# Search over biaxial strain in the (001) plane for a wanted volume per atom of C (diamond)

Here the biaxial strain in the (001) plane is varied until the calculated volume per atom of C (diamond) lies within 0.02 Å³ of 5.62 Å³. All runs use PBEsol in Quantum ESPRESSO. Runs are possible only at the following settings: -1.5, 0, +1.5 and +3 %.

The initial run is made at -1.5 % and returns 5.46 Å³. It is known that stretching a crystal usually gives it more volume. With the value so far too low, the workflow continues on the side this indicates and calculates +1.5 %, which yields 5.76 Å³. Following a straight line through the previous two runs, the target should lie near +0.1 %. The nearest setting that can be used is 0 %, and it yields 5.61 Å³. With this, the target of 5.62 Å³ is met within the tolerance, and no further runs are needed.